MoS2 (P6_3/mmc): reaching a target density by varying the biaxial strain in the (0001) plane

The density of MoS2 (P6_3/mmc) depends on the biaxial strain in the (0001) plane. Which biaxial strain in the (0001) plane gives 4.89 g/cm³, within 0.03 g/cm³? PBE+D3(BJ) calculations in GPAW are used to find out. Runs are available only at -3, -1.5, 0, +1.5 and +3 %.

The search starts at 0 %. The result is 5.13 g/cm³. Current value: too high. It is known that stretching a crystal usually lowers its density. That points to +1.5 %, which gives 5.01 g/cm³. A straight line through the two latest runs meets the target at about +3.0 %. At +3 %, the nearest setting, the run gives 4.89 g/cm³. This meets the target of 4.89 g/cm³. No further runs.